### Finding the pressure that gives LaHO (Fddd) the band gap we want

The question here is simple: which pressure gives LaHO (Fddd) a band gap of 2.06 eV, to within 0.01 eV? We answer it step by step with optB88-vdW calculations in SIESTA. Only the following settings are available for the runs: 0, 3, 6, 9 and 12 GPa.

Our first calculation is at 0 GPa. The result is 2.23 eV. Our first run sat at one end of the range of settings, and the value it gave was too high. The only way forward is towards the other end, so we try 6 GPa next and obtain 2.12 eV.

A linear estimate from the last two runs points to about 9.3 GPa. The nearest setting we can use is 9 GPa, and it gives 2.06 eV. This lies within the tolerance, so the search is finished after three runs.